# Finding the pressure that gives MgTiO3 (R-3) a chosen volume per atom

The question here is which pressure sets the volume per atom of MgTiO3 (R-3) to 9.81 Å³, within 0.02 Å³, and we answer it with PBEsol calculations in Quantum ESPRESSO 7.5. The available settings are 0, 2.5, 5 and 7.5 GPa, and no others.

At 0 GPa, the first run yields 10.22 Å³. The current result is too high. It is known that pressure lowers the volume per atom. The search accordingly steps to 2.5 GPa, where the value becomes 10.07 Å³. Drawing a straight line through the last two results, we expect the target at about 6.8 GPa. The nearest setting, 7.5 GPa, yields 9.81 Å³. With this value inside the tolerance, no further run is needed.